Sought is the biaxial strain in the (0001) plane at which SrMgSe2 (R-3m) has a mean nearest-neighbour distance of 2.847 Å, within 0.002 Å. Calculations with PBEsol in VASP are used. Runs are restricted to -1.5, -0.75, 0, +0.75 and +1.5 %, and no other settings can be used.

The first run, at 0 %, gives 2.857 Å. It is known that stretching a crystal usually moves its atoms apart. With the current value too high, -1.5 % was therefore chosen next, and 2.837 Å was obtained. The linear estimate based on the last two runs is -0.75 %. Taking the nearest available setting, -0.75 %, yields 2.847 Å. This is within the tolerance, and the search ends.